# Strain along [001] under uniaxial stress needed for a given volume per atom in ScIn2N3 (Cmc2_1)

Which strain along [001] under uniaxial stress gives ScIn2N3 (Cmc2_1) a volume per atom of 15.18 Å³, to within 0.01 Å³? r2SCAN runs in VASP 6.6.1 settle this. Runs are possible only at the following settings: -1, -0.5, 0, +0.5 and +1 %.

A first run at 0 % yields 15.24 Å³. -0.5 % is chosen next, because the value is too high and stretching a crystal usually gives it more volume. It gives 15.21 Å³. A straight line through the last two runs reaches the target at about -1.00 %. The nearest available setting is -1 %, which gives 15.18 Å³. That is within the tolerance. The search stops here, after three runs.